## Finding the share of As replaced by Sb that gives AlInAsP (P3m1) a wanted lattice parameter a

The question here concerns AlInAsP (P3m1): what share of As replaced by Sb brings its lattice parameter a to 4.2453 Å, give or take 0.0070 Å? Calculations with PBE, carried out in GPAW, provide the answer. The settings available for the runs are limited to 0, 33.3, 66.7 and 100 %.

Starting at 66.7 %, we obtain 4.2004 Å. So far the value is below the target. To learn which way to go, we make a second run at 33.3 %, and it returns 4.1531 Å.

If the last two results are joined by a straight line, the target falls at about 98 %. The closest setting on offer is 100 %, which gives 4.2482 Å. Since this is within the tolerance, no further runs are needed, and the search ends after three runs.

All of the calculations mentioned above appear in the table below, listed in the order in which they were run.

```
share replaced (%),a (Å)
66.7,4.2004
33.3,4.1531
100,4.2482
```